**A wanted volume per atom for Li2AlGaTe4 (Pc), reached by changing the share of Te replaced by Se**

The volume per atom of Li2AlGaTe4 (Pc) should reach 27.96 Å³ within 0.30 Å³. The share of Te replaced by Se is varied to find the point. Method: PET-OMat-S, program: UPET 0.3.1. The available settings are 0, 37.5, 50, 75 and 100 %. No others can be run.

Run 1, at 0 %: 30.70 Å³. Run one was at an extreme setting. The value was above the target. Only one direction is left to search. 37.5 % was tried next. Result: 27.95 Å³. This lies within the tolerance. The search ends. Exactly 27.96 Å³ corresponds to about 37.4 %, interpolated between runs.